Using LDA in GPAW 26.7.0, I compute the extinction coefficient at 589 nm of one candidate after another among 8 crystals that contain sulfur until one is at 1.068 to within 0.030. The structures are not relaxed at this level. I took them from an r2SCAN relaxation done beforehand. Earlier calculations give the following band gaps for the candidates:

```
candidate           band gap (eV)
CuInS2 (P-4m2)              0.000
CaAgAuSiS4 (C2)             0.635
AlCuS2 (Pmn2_1)             0.342
Ga2TeSeS (Cc)               1.748
CaAu2SiS4 (I222)            1.090
Ag2HgSnSe2S2 (C2)           0.000
In4Cu4Se5S3 (Imm2)          0.000
AlCuS2 (I-42d)              1.716
```

For crystals that contain sulfur, earlier results suggest that when the band gap is larger, the extinction coefficient at 589 nm is mostly lower. That guides my next pick.

Starting with CaAgAuSiS4, I get an extinction coefficient at 589 nm of 0.071.

The result is below the target, so I picked Ag2HgSnSe2S2, with a smaller band gap of 0.000 eV. Result: 1.055.

Good enough: this crystal meets the target, and it took two runs.